Searching crystals that contain magnesium for a given band gap

To find which of 10 crystals that contain magnesium reaches a band gap of 2.29 eV (within 0.10 eV), I calculated candidates one after the other using LDA in Quantum ESPRESSO 7.5. The crystal structures were relaxed with PBEsol before these calculations.

Here are the known values of the mean atomic mass for all the candidates.

| candidate | mean atomic mass (u) |
|---|---|
| MgGeO3 (Pnma) | 28.99 |
| Sr2MgMoO6 (I4/m) | 39.15 |
| Mg6Te5Se (P3m1) | 71.90 |
| MgGeN2 (I-42d) | 31.24 |
| MgHgS2 (P-4m2) | 72.25 |
| MgCd2O3 (P3m1) | 49.52 |
| LiMgAgC2O6 (R3) | 23.56 |
| Na2MgSe2 (P-4m2) | 45.65 |
| MgF2 (rutile) | 20.77 |
| Mg2SiGeO6 (Cm) | 24.53 |

For crystals that contain magnesium, previous results suggest that the mean atomic mass and the band gap mostly move in opposite directions. Candidates with a higher mean atomic mass should therefore have a smaller band gap, and I chose on that basis. I started with Na2MgSe2, which gave 2.09 eV. That is too low, so the next candidate needed a lower mean atomic mass: Sr2MgMoO6, with 39.15 u. It gave 2.22 eV. Since this is within the tolerance, this crystal is the answer, found after two runs.